# Matching a target ionisation energy within a set of films that contain nitrogen

Target: an ionisation energy of 6.0 eV, within 0.1 eV, among 10 films that contain nitrogen. Candidates are calculated one at a time with HISS in the unnamed code. Structures: relaxed with HSE06 prior to these calculations.

The band gap of each candidate is known from earlier calculations:

| candidate | crystal structure | film | band gap (eV) |
|---|---|---|---|
| GeN2(001) | Pa-3 | 4.7 Å | 2.90 |
| Ca2PN3(001) | Cmce | 5.6 Å | 3.63 |
| CdSiN2(010) | Pna2_1 | 10.0 Å | 3.28 |
| La2SeNF(110) | C2/m | 11.4 Å | 3.32 |
| Ba3ZnN2O(110) | P4/mmm | 14.4 Å | 1.57 |
| ZnCN2(110) | I-42d | 15.5 Å | 5.09 |
| TaZn2N3(100) | Cmc2_1 | 4.9 Å | 3.67 |
| ZrZnN2(11-20) | P3m1 | 8.2 Å | 3.66 |
| Zn2GaNO2(100) | Cmc2_1 | 14.4 Å | 3.59 |
| Ba2ZnAsN(010) | P2_1/m | 4.1 Å | 1.47 |

The choice relies on earlier results for films that contain nitrogen: where the band gap is larger, the ionisation energy is mostly higher.

Candidate 1, Zn2GaNO2(100): ionisation energy 6.7 eV.

Too high. Next is CdSiN2(010), with the smaller band gap of 3.28 eV, giving 6.6 eV.

A candidate with a smaller band gap should bring the value down. The next one is GeN2(001), whose band gap is 2.90 eV, and it gives 6.0 eV.

This crystal is the one sought. Search complete.